We search 11 crystals that contain manganese for a band gap on the k-point mesh of 0.56 eV, within 0.10 eV, calculating one candidate at a time with PBE+U in VASP. Zero stands for any gap under 0.1 eV.

We know the formation energy of every candidate from earlier calculations. The table shows them.

| candidate | structure | formation energy (eV/atom) |
|---|---|---|
| NaLiMn2F7 | Imm2 | -2.91 |
| MnFe2O3 | Cmmm | -1.63 |
| Sr2TiMnO6 | Fm-3m | -3.03 |
| Mn3NiAs2O9 | C2 | -1.83 |
| CsRbMn2O3 | Pnma | -1.63 |
| Ba3CaMn4F16 | Cm | -3.57 |
| MnCrCd2O5 | Ima2 | -1.64 |
| MgMn2Co2O8 | Imm2 | -1.84 |
| Li5Mn5Sn2O12 | C2 | -2.11 |
| Eu2Mn9Ru5 | I-42m | 0.33 |
| Ca2MnSi2O7 | P-42_1m | -3.19 |

If we look at earlier results for crystals that contain manganese, a higher formation energy mostly comes with a smaller band gap on the k-point mesh. We choose the next candidate with that in mind.

First up is Sr2TiMnO6. It comes out at 1.50 eV. Since we're above the target, we try Li5Mn5Sn2O12, with its higher formation energy of -2.11 eV/atom. It gives 0.56 eV. That matches what we want, so this crystal is our answer.